The share of Ga replaced by In at which the density of GaSb (zinc blende) comes to 5.651 g/cm³, within 0.005 g/cm³, is sought. Calculations were performed with PBEsol in Quantum ESPRESSO 7.5. No settings other than 0, 25, 50, 75 and 100 % were considered in the calculations.

The search is started at 75 %, where 5.673 g/cm³ is obtained. The result lies above the target. To find the direction, a second run is performed at 100 %, which yields 5.685 g/cm³. By a linear estimate from the last two runs, the target lies at about 29 %. The run is made at the nearest available setting, 25 %, and gives 5.628 g/cm³. The target is estimated at about 55 % by a straight line through the two latest runs. The nearest setting that can be used is 50 %, and it gives 5.653 g/cm³. This value lies within the tolerance, so the search was concluded after four runs.